### Picking one of the crystals that contain oxygen by its mean nearest-neighbour distance

Among 15 crystals that contain oxygen, we want one whose mean nearest-neighbour distance is 2.055 Å, within 0.020 Å. The mean nearest-neighbour distance comes from PET-OMAD-S calculations in UPET, one crystal at a time.

The table below lists the known mean atomic mass of each candidate.

| candidate | mean atomic mass (u) |
|---|---|
| ZrHfTi2O8 (C222) | 41 |
| Y2AsPO8 (I-4m2) | 34 |
| LuYO3 (P3m1) | 62 |
| WMoO6 (R-3m) | 47 |
| MgZnCdO3 (P3m1) | 42 |
| Sc2Si2O7 (C2/m) | 23 |
| SrZrAl2O6 (R32) | 33 |
| SrBiNO2 (I4/mcm) | 69 |
| ZrTiPb2O6 (P4mm) | 65 |
| ZrHf2NbO8 (Amm2) | 56 |
| HfWO5 (I4mm) | 63 |
| CaLi2GeO4 (I-42m) | 24 |
| LuYO3 (P6_3/mmc) | 62 |
| YAlO3 (Imma) | 33 |
| KIO4 (I4_1/a) | 38 |

This rule holds for crystals that contain oxygen in earlier results: if the mean atomic mass is higher, the mean nearest-neighbour distance is mostly larger too. It guides the search.

Candidate 1 is SrZrAl2O6. We get a mean nearest-neighbour distance of 1.955 Å. This is too low. So we pick a crystal with a higher mean atomic mass: MgZnCdO3, with 42 u. It gives 1.996 Å. We draw a straight line through the last two results. It points to a mean atomic mass of about 55 u. The closest remaining crystal is ZrHf2NbO8 (56 u). Its result is 2.056 Å. So this crystal is the one we wanted. We stop.